The question here is which of 9 sheets that contain oxygen has an electron affinity of 3.578 eV, within 0.200 eV. The electron affinity is calculated with HSE06 in VASP, for one candidate at a time. The geometries on which these values rest were obtained earlier by relaxation with r2SCAN. For each of the candidates, the band gap has been determined in previous calculations. The values are as follows.

```
candidate  band gap (eV)
GeSnO4              4.64
CrClO               3.40
Cs2O                1.27
PtO2                3.39
ZrO2                6.13
K2O                 1.28
Tl2O                1.47
PbO                 3.52
SnO2                4.38
```

Previous calculations on sheets that contain oxygen indicate that the electron affinity is mostly larger where the band gap is larger. This relation, limited to sheets that contain oxygen, is used to choose the next candidate.

Taking SnO2 as the first candidate, we obtain an electron affinity of 5.205 eV. As the last result is too high, we move to PtO2, whose band gap is smaller at 3.39 eV, and obtain 4.962 eV. The value is above the target, and the next candidate is therefore K2O, whose band gap of 1.28 eV is smaller. Its result is 1.110 eV. As the last result is too low, we move to Tl2O, whose band gap is larger at 1.47 eV, and obtain 3.706 eV. This is the crystal that was sought, and the search ends here.